The question is which biaxial strain in the (0001) plane gives MoS2 (P6_3/mmc) a density of 5.12 g/cm³, allowing a deviation of 0.02 g/cm³. I answer it with VASP, at the PBE+D3(BJ) level. Only the settings -1.5, 0, +1.5 and +3 % are open to calculation.

The run at -1.5 % comes first and gives 5.26 g/cm³. I next try +1.5 %, because the current value is too high and stretching a crystal usually lowers its density. The run gives 5.01 g/cm³. The linear estimate through the last two points is +0.2 %. Taking the nearest available setting, 0 %, I obtain 5.13 g/cm³. This result lies close enough to 5.12 g/cm³, and the search ends after three runs.